Among 14 crystals that contain tin, we look for one with a density of 11.20 g/cm³, within 0.20 g/cm³. The density is calculated for one candidate at a time with PBEsol in VASP. Each candidate comes with a known mean atomic mass, as listed here.

```
candidate,structure,mean atomic mass (u)
CdSn2Cl6,P-31m,63
HgSnPb3S5,I4mm,110
Sn6Te5Se,P2/m,119
Rb2SnBr2Cl4,I4/mmm,66
PtSn4,P4/nbm,134
GeSnTe2,R-3m,112
ZrSnSe4,Cmmm,88
ZrSnO4,P-42_1m,46
Si3Sn3N8,C2,39
Ti2Pt2SnPb,P-4m2,135
Sn4PbTe4Se,I4/mmm,127
Si2Ge3SnPbC,Pm,76
TaSnPb2O6,P4/mmm,81
CoCuAgSn,Pmm2,87
```

The choice of candidates is guided by what earlier results show for crystals that contain tin: a higher mean atomic mass usually comes with a higher density.

1. For ZrSnSe4, tried first, the density is 5.48 g/cm³.
2. The result is below the target. Turning to a crystal with a higher mean atomic mass, we pick Ti2Pt2SnPb (135 u) and get 11.28 g/cm³.

The target of 11.20 g/cm³ has now been reached closely enough, and this crystal ends the search after two runs.